Reaching a target mean nearest-neighbour distance in GeSe (Pnma) by varying the number of layers

Goal: a mean nearest-neighbour distance of 2.5551 Å for GeSe (Pnma), within 0.0010 Å, by choosing the number of layers. Method: rev-vdW-DF2, run in Quantum ESPRESSO. Only the settings 1, 2, 3 and 4 layers are open to us.

At 3 layers, the first run yields 2.5667 Å. This value is too high. One run does not show which way to go. So a second run is made at 4 layers, and it gives 2.5698 Å.

The last step made things worse. Going to 1 layer instead, on the other side, gives 2.5409 Å. The target is bracketed by 1 layer and 3 layers. A run at 2 layers, inside that range, gives 2.5554 Å. That result is close enough to the target of 2.5551 Å. The search stops here.